The question was at which strain along [010] under uniaxial stress the volume per atom of MgZn3O4 (Amm2) would be 11.759 Å³, with a tolerance of 0.004 Å³. It was answered by runs with PBEsol in VASP. At no setting other than -2.4, -1.6, -0.8 and 0 % was a run possible.

The search began at 0 %, where the calculation gave 11.844 Å³. The result up to this point was too high. Because stretching a crystal usually gives it more volume, the setting was changed to −0.8 %. This gave 11.818 Å³. The straight line through the two most recent results crossed the target near −2.62 %. At −2.4 %, the nearest available setting, the result was 11.757 Å³. This lay within the tolerance, and no further settings were tried.

The runs described above are listed below in the order in which they were made.

```
strain (%)  volume per atom (Å³)
0                         11.844
−0.8                      11.818
−2.4                      11.757
```